## Searching crystals of space group I-4m2 for a target band gap

Which of 11 crystals of space group I-4m2 has a band gap of 1.742 eV, within 0.200 eV? We calculate the band gap for one candidate at a time, with RPBE in VASP 6.6.1. The mean atomic mass needs no new calculation. The table shows it for each candidate.

```
candidate  mean atomic mass (u)
Al3As2P                      44
ZrHfGe2O8                    45
Al2BP3                       26
Al2BN3                       18
ZrHfSi2O8                    38
ZrHf2NbN4                    75
VGaSi2O8                     25
Al2BAs3                      48
Hf2TiTaN4                    80
ZrHf2TaN4                    86
Hf2TiNbN4                    69
```

Among crystals of space group I-4m2, a higher mean atomic mass mostly goes with a smaller band gap, as earlier results show. This guides our next pick.

1. First we calculate Hf2TiNbN4. We get 0.000 eV.
2. The value falls short. We choose Al3As2P, whose mean atomic mass of 44 u is lower. The calculation yields 1.605 eV.

This is the crystal we are looking for, so the search ends.